## A search among crystals of space group Imm2 for a given effective electron mass

The aim of this search is to find which of 10 crystals of space group Imm2 has an effective electron mass of 0.161 mₑ, within 0.020 mₑ. The effective electron mass is calculated for one candidate at a time with PBE in Quantum ESPRESSO. The minimum direct gap of each candidate is known from earlier calculations and is listed below.

| candidate | minimum direct gap (eV) |
|---|---|
| SiC | 1.1 |
| NaNO2 | 2.6 |
| Mg7Te2Se2S3 | 1.9 |
| Al3In2Sb4As | 0.3 |
| ZnCd4S5 | 1.1 |
| MgZn2TeS2 | 1.2 |
| Ti2Pb4Sb2O13 | 2.0 |
| ZnCd4Se5 | 0.5 |
| Zn3TeSeS | 1.0 |
| ZnCd4Te5 | 0.6 |

Earlier results for crystals of space group Imm2 show that those with a larger minimum direct gap mostly have a larger effective electron mass, and this guides the choice of candidates.

The first candidate is Ti2Pb4Sb2O13, whose effective electron mass comes out as 0.316 mₑ. The result lies above the target. Accordingly, Mg7Te2Se2S3 was selected, whose minimum direct gap of 1.9 eV is smaller. Its calculation yielded 0.216 mₑ. As the value is too high, the search moved to a smaller minimum direct gap, taking MgZn2TeS2 (1.2 eV). The outcome was 0.163 mₑ. This crystal meets the requirement, and the search is accordingly closed.